### A target elastic constant C11 among crystals of four elements

Among 11 crystals of four elements, the aim is to find one with an elastic constant C11 of 256.83 GPa, within 7.00 GPa, calculating one candidate at a time with PBEsol in VASP 6.6.1. Values of the formation energy, known from earlier calculations, are collected below for all candidates.

```json
[
  {"candidate": "LuYMgOs", "structure": "F-43m", "formation energy (eV/atom)": -0.160},
  {"candidate": "LaMgNO", "structure": "P4/mmm", "formation energy (eV/atom)": -1.826},
  {"candidate": "Ti4PdPt3Si4", "structure": "P-43m", "formation energy (eV/atom)": -0.917},
  {"candidate": "Sc2TiBiO6", "structure": "R3", "formation energy (eV/atom)": -2.832},
  {"candidate": "Sc3Zn2GaO8", "structure": "R-3m", "formation energy (eV/atom)": -2.698},
  {"candidate": "Zn3HgTe2Se2", "structure": "P3m1", "formation energy (eV/atom)": -0.386},
  {"candidate": "Al4Bi2SbAs", "structure": "P-4m2", "formation energy (eV/atom)": -0.045},
  {"candidate": "Ba2CaWO6", "structure": "Fm-3m", "formation energy (eV/atom)": -2.894},
  {"candidate": "MgCdPb2P4", "structure": "I-4", "formation energy (eV/atom)": 0.024},
  {"candidate": "Pt2Te2SeS", "structure": "P3m1", "formation energy (eV/atom)": -0.387},
  {"candidate": "KYMgN2", "structure": "P-4m2", "formation energy (eV/atom)": -0.738}
]
```

The choice of the next candidate draws on earlier results for crystals of four elements: there, a higher formation energy mostly accompanies a lower elastic constant C11.

With KYMgN2 as the first candidate, the result is 102.16 GPa.

Next comes Ba2CaWO6, chosen for its lower formation energy of -2.894 eV/atom because the last result was too low, and it yields 250.66 GPa.

With this result inside the tolerance, the search among crystals ends after two runs.